The target is a phonon-limited electron mobility at 300 K in the strained plane of 408.3 cm²/(V s) for ZnS (zinc blende), within 2.0 cm²/(V s). To find the biaxial strain in the (110) plane that gives it, runs with r2SCAN in VASP 6.6.1 were made. The mobility also draws on other calculations: HSE06 bands from VASP, and GGA electron–phonon couplings from Quantum ESPRESSO. For this search, the permitted settings are -2, -1, 0, +1 and +2 % and no others.

With the first setting, 0 %, the value is 438.2 cm²/(V s). This is above the target, and one run does not show which way to go, so a second run is made at -1 %. It gives 452.3 cm²/(V s).

A straight line through the last two runs reaches the target at about +2.1 %. The nearest available setting is +2 %, which gives 409.5 cm²/(V s). That is close enough to 408.3 cm²/(V s), so the search stops after three runs.